The aim is to find, among 10 crystals of space group Immm, one with a density of states near the Fermi level of 0.354 states/eV per atom, within 0.020 states/eV per atom. Candidates are calculated one by one with PBEsol in Quantum ESPRESSO. All calculations use structures previously relaxed with PBE.

Known mean atomic masses of the candidates:

```
candidate  mean atomic mass (u)
Nb2MoN3                    54.0
PtRu2                     132.4
Al2Ni                      37.6
Al2Cu                      39.2
Al6Co                      31.5
HfTi2CN2                   52.4
Pd3Pt2                    141.9
Sr2CuO3                    47.8
ZrNb2N3                    53.2
GaSb                       95.7
```

Within crystals of space group Immm, earlier results indicate that the density of states near the Fermi level is mostly higher where the mean atomic mass is higher. This guides which candidate comes next.

The first candidate is Pd3Pt2, with a density of states near the Fermi level of 2.001 states/eV per atom. A lower mean atomic mass should lower the result, so Al6Co (31.5 u) follows and gives 0.336 states/eV per atom. With this result, the crystal sought is found after two runs.